Screening of crystals that contain silicon for a specified maximum zone-centre phonon frequency without LO shift

Using PET-MAD-S 1.6 in UPET, we calculated the maximum zone-centre phonon frequency without LO shift for one candidate at a time in order to find which of 12 crystals that contain silicon reaches 248 cm⁻¹ within 30 cm⁻¹. For reference, the previously calculated volume per atom of each candidate is given in the table.

```
candidate    structure  volume per atom (Å³)
Si4GePb           Imm2                 23.65
BaCaAg2Si2        Pmm2                 25.43
Pt2SiGe           Pmma                 15.45
La2Pd3IrSi4       P4mm                 18.17
TiSi4GeN8           Pm                 11.26
Mo2Si3Ge          P4mm                 13.71
Y3SiF5           P-62m                 17.48
ZrTi3Si2Ge2       Pmmm                 16.08
SiGe               R3m                 21.40
SiSn2Pb          P-4m2                 32.55
CaSi6N8           Imm2                 11.67
K2SiPbTe4         C2/m                 33.59
```

Among crystals that contain silicon, earlier results show that a larger volume per atom generally goes with a lower maximum zone-centre phonon frequency without LO shift. This trend guided the choice of candidates. The search started with Mo2Si3Ge, yielding 431 cm⁻¹. The result lies above the target. The next candidate, La2Pd3IrSi4, has a larger volume per atom (18.17 Å³) and gave 304 cm⁻¹. Fitting a straight line to the last two results suggests a volume per atom of roughly 20.14 Å³. SiGe, at 21.40 Å³, is the closest of the candidates left and gave 462 cm⁻¹. The result for SiGe moved away from the target, contrary to the rule of thumb, which indicates that the volume per atom is not the only factor. The search was nevertheless continued. Since the value was too high, BaCaAg2Si2 was calculated next, its volume per atom of 25.43 Å³ being larger. The result was 311 cm⁻¹. To lower the value, a candidate with a larger volume per atom was selected. SiSn2Pb, with 32.55 Å³, gave 307 cm⁻¹. With the result above the target, the search moved to K2SiPbTe4, whose volume per atom is larger at 33.59 Å³, and obtained 236 cm⁻¹. The calculation for K2SiPbTe4 gave 236 cm⁻¹, which satisfies the target of 248 cm⁻¹. In total, six runs were required.